This report tracks a search for the biaxial strain in the (0001) plane that brings the density of HfRhGe (P-62m) to 12.13 g/cm³ within 0.02 g/cm³, using r2SCAN in VASP. The available settings are limited to -3, -2, -1 and 0 %.

At -1 %, the first run gives 12.17 g/cm³.

It is known that stretching a crystal usually lowers its density. With the value too high, the next setting is 0 %, and it gives 12.06 g/cm³. The search ends without a match. Between the neighbouring settings -1 % and 0 % the result crosses 12.13 g/cm³, but neither falls within tolerance. -1 % comes closest, with 12.17 g/cm³, and a straight line between the two gives about -0.6 %.